The search covers 11 crystals of two elements and seeks a maximum atomic spin moment of 2.777 μB, within 0.060 μB. The maximum atomic spin moment of each candidate is calculated separately with r2SCAN in VASP. The crystal structures used in these calculations had previously been relaxed with PBEsol. Earlier calculations give the density of states near the Fermi level of each candidate, listed in the following table.

| candidate | structure | DOS within 0.2 eV of the Fermi level (states/eV per atom) |
|---|---|---|
| Ni2Pd | Immm | 1.27 |
| Co3Cu2 | P-3m1 | 0.55 |
| FeNi3 | I4/mmm | 0.86 |
| FeGe | P2_13 | 0.76 |
| CoCu | CsCl type | 0.83 |
| CrSb2 | Pnnm | 0.29 |
| CrAs | Pnma | 0.33 |
| CoRh | R-3m | 1.03 |
| Mn2Co | Fmmm | 1.14 |
| GaCo3 | P6_3/mmc | 1.11 |
| FeCo7 | P4/mmm | 0.67 |

Within crystals of two elements, earlier results link a higher density of states near the Fermi level to a smaller value of maximum atomic spin moment in most cases. The candidates are chosen accordingly. Starting with CoCu, the maximum atomic spin moment is found to be 1.787 μB. This result is too low, so the next candidate has a lower density of states near the Fermi level: CrAs, with 0.33 states/eV per atom. It gives 2.786 μB. With this result the search for a crystal matching 2.777 μB is complete.